Which of the crystals that contain platinum has the wanted density of states near the Fermi level?

We look for a crystal among 10 crystals that contain platinum whose density of states near the Fermi level is 0.26 states/eV per atom, within 0.03 states/eV per atom. The density of states near the Fermi level is calculated with SG4, using VASP 6.6.1, for one candidate after the other. The volume per atom of each candidate is known from earlier calculations and is listed below.

```
candidate       structure  volume per atom (Å³)
AlInPt6            P4/mmm                15.181
Ti2Al2Cu2PdPt       P-4m2                14.089
Nb3Pt4             I4/mmm                16.207
CdPt3          Cu3Au type                15.730
Pt2B                 Pnnm                12.825
CoPtO2               R-3m                10.064
HfAu7Pt              Imm2                17.003
AgPt3          Cu3Au type                15.223
Al3NiCuPt            Amm2                13.276
CuPt7               Fm-3m                14.557
```

The choice of candidate is guided by earlier results for crystals that contain platinum, in which a larger volume per atom mostly came with a higher density of states near the Fermi level.

For AgPt3, the first candidate, the calculated density of states near the Fermi level is 0.87 states/eV per atom. Since the result is above the target, we look for a smaller volume per atom. Pt2B, at 12.825 Å³, gives 0.25 states/eV per atom. Since this is close enough to 0.26 states/eV per atom, we have found the crystal and stop here after two runs.